The volume per atom of SiO2 (rutile) is to reach 8.1 Å³, within 0.1 Å³, by choice of the share of Si replaced by Ge. Runs use SevenNet-0 in SevenNet 0.13.0. Calculations can be run at 0, 25, 50, 75 and 100 % only.

At 100 % the result is 9.7 Å³.

Run one, at the limit of the range, gave too high a value, which leaves the settings on one side. Of these, 75 % is next and yields 9.3 Å³.

Right direction, too short a step. The next run, at 25 %, gives 8.4 Å³.

A linear estimate through the last two results gives about 8 %. Nearest available is 0 %: 8.0 Å³.

The result is within the tolerance, and the search stops.